### Mercury-doped crystals: search by substitution energy

We search 15 mercury-doped crystals for a substitution energy of 4.5 eV within 0.2 eV, running PBEsol in VASP 6.6.1 for one candidate after another.

The table lists the distance to the site's neighbours of each candidate, taken from earlier calculations.

```
candidate,crystal structure,defect,mean distance to neighbours (Å)
AlInCdO4,R3m,"Hg-doped, +1.5% biaxial strain in the (0001) plane, cell of 28 atoms",2.305
InSb,zinc blende,"Hg-doped, cell of 32 atoms",2.780
AlGa2N3,Cmc2_1,"Hg-doped, cell of 24 atoms",2.193
Ag3AsSe4,I-42m,"Hg-doped, cell of 32 atoms",2.662
GaInP2,R3m,"Hg-doped, cell of 32 atoms",2.488
AlGaAg2Se4,I-4,"Hg-doped, cell of 32 atoms",2.626
Al7Si,P4/mmm,"Hg-doped, cell of 64 atoms",2.886
LiTaO3,R3c,"Hg-doped, cell of 40 atoms",2.552
Al4C3,R-3m,"Hg-doped, cell of 28 atoms",2.246
InBP2,R3m,"Hg-doped, cell of 28 atoms",2.458
Li2WSnO6,R3,"Hg-doped, cell of 40 atoms",2.181
GaInTe2,R-3m,"Hg-doped, cell of 28 atoms",3.027
Ga5InN6,P3m1,"Hg-doped, cell of 36 atoms",2.246
Al2Ga3InN6,P3m1,"Hg-doped, cell of 36 atoms",2.262
AlBSb2,R3m,"Hg-doped, cell of 28 atoms",2.687
```

For mercury-doped crystals, earlier results link a larger distance to the site's neighbours to a lower substitution energy in most cases. This trend guides which candidate is tried next. For Hg-doped Al4C3, the first candidate, the calculated substitution energy is 5.2 eV. Above the target, so the search turns to a larger distance to the site's neighbours. Hg-doped AlInCdO4, at 2.305 Å, yields 4.5 eV. This is the crystal the search was looking for.